Which of these 12 crystals that contain barium has a formation energy of −0.88 eV/atom, to within 0.10 eV/atom? We work through them one at a time with PBEsol in Quantum ESPRESSO 7.5. From earlier calculations we already know the volume per atom of every candidate. Here they are:

| candidate | structure | volume per atom (Å³) |
|---|---|---|
| BaCO3 | R3m | 14.745 |
| Ba3PbS4O12 | Pm | 15.759 |
| Ba2CaBiN | P4/mmm | 29.962 |
| Ba2LaRuO6 | R-3 | 15.406 |
| BaMnAu2 | P4/mmm | 21.821 |
| Ba4Se3O | Pm-3m | 32.481 |
| BaZrAl2O6 | P2_1/m | 13.824 |
| Ba2TiMnO6 | Fm-3m | 12.103 |
| BaSrZrHfO6 | Pmmm | 14.249 |
| BaSrCa2F8 | P2/m | 15.477 |
| Ba2Pd5Pt5 | Cmmm | 18.692 |
| BaSrGa10 | P6/mmm | 20.924 |

Earlier results for crystals that contain barium show that those with a larger volume per atom mostly have a higher formation energy. We use this to guide the choice among the candidates.

First up is BaSrCa2F8, with a result of −3.91 eV/atom. To bring the value up we choose a larger volume per atom: Ba2CaBiN has 29.962 Å³ and gives −0.87 eV/atom. That is close enough to −0.88 eV/atom, and this crystal is the one we were after.